Pressure required for a target c-axis lattice thermal conductivity at 300 K in ScInN2 (R-3m)

Calculations with PBEsol in VASP were used to find the pressure at which the c-axis lattice thermal conductivity at 300 K of ScInN2 (R-3m) came to 15.89 W/(m K), to within 0.20 W/(m K). Runs were available for 0, 2, 4 and 8 GPa, and only for these.

A first run was made at 0 GPa. It gave 11.15 W/(m K). With the first run at the end of the range and its value too low, only one direction was left to search. The run at 2 GPa followed and returned 12.37 W/(m K). The straight line through the last two points crossed the target at about 7.8 GPa. At 8 GPa, the nearest setting, the result was 15.94 W/(m K). With this the target of 15.89 W/(m K) was met within the tolerance, and the search stopped.